The biaxial strain in the (0001) plane giving a mean nearest-neighbour distance of 2.238 Å ± 0.001 Å for Ca2AuBrO2 (R-3m) is sought. Runs are made with PBEsol in VASP 6.6.1. Runs are possible only at the following settings: -4.5, -3, -1.5 and 0 %.

A first run at 0 % gives 2.264 Å. Result so far: too high. It is known that stretching a crystal usually moves its atoms apart. Accordingly, -3 % was run next and gave 2.246 Å.

The last two runs, joined by a straight line, put the target near -4.3 %. At -4.5 %, the nearest available setting, 2.238 Å is obtained. The value is within the tolerance, and the search was stopped here, after three runs.